Which of 10 crystals of space group Imm2 has a minimum direct gap of 1.01 eV, within 0.10 eV? To answer this, the minimum direct gap of one candidate after another is calculated with HSE06 in the unnamed code. The geometries of the crystals come from an earlier relaxation with PBEsol. The mean atomic mass is already known for each candidate and is listed in the following table.

| candidate | mean atomic mass (u) |
|---|---|
| SiGeSnPbO8 | 46.22 |
| SiGeSnCO8 | 29.95 |
| KYPdO3 | 47.07 |
| GaIn2P3 | 65.38 |
| Si2GeSnO8 | 31.29 |
| Ga2InAs3 | 79.84 |
| MgZn2O3 | 33.84 |
| Al3In2P5 | 46.55 |
| AlGaInAs3 | 72.72 |
| Ga2InN3 | 49.38 |

In earlier results for crystals of space group Imm2, candidates with a higher mean atomic mass have mostly had a smaller minimum direct gap. This is used here to narrow the choice.

We begin with KYPdO3, for which the calculation gives 2.67 eV. Since the last result is too high, AlGaInAs3 is chosen next for its higher mean atomic mass of 72.72 u. The calculation gives 1.33 eV. A straight line through the last two results puts the target at a mean atomic mass of about 78.85 u. Of the candidates left, Ga2InAs3 (79.84 u) comes nearest, and it gave 0.94 eV. This is the crystal the search was looking for, so no further candidates need to be checked.